The goal is to find, among 12 sheets that contain tin, one with an electron affinity of 5.0 eV ± 0.1 eV. Each candidate is calculated with r2SCAN in VASP. Structures come from an earlier relaxation with PBEsol. Known values of band gap from earlier calculations are collected here for all candidates.

| candidate | band gap (eV) |
|---|---|
| GeSnS4 | 1.3 |
| TiSnS4 | 0.3 |
| CdSnAs2S6 | 1.3 |
| GeSnSb4Te8 | 0.6 |
| ZrHfSn2S8 | 0.6 |
| Zr3SnS8 | 0.4 |
| CdSnSb2S6 | 1.1 |
| CdSnP2S6 | 2.1 |
| Sn2SeS | 1.3 |
| HfSn3Se8 | 0.6 |
| PtSnSe4 | 1.1 |
| NiSnBr4 | 0.9 |

Earlier results for sheets that contain tin show that those with a larger band gap mostly have a smaller electron affinity. This guides the choice of the next candidate. Starting with HfSn3Se8, we obtain an electron affinity of 5.7 eV. The result is above the target. We move to a larger band gap and try NiSnBr4 (0.9 eV), which gives 5.0 eV. This crystal meets the target of 5.0 eV within tolerance, so the search stops.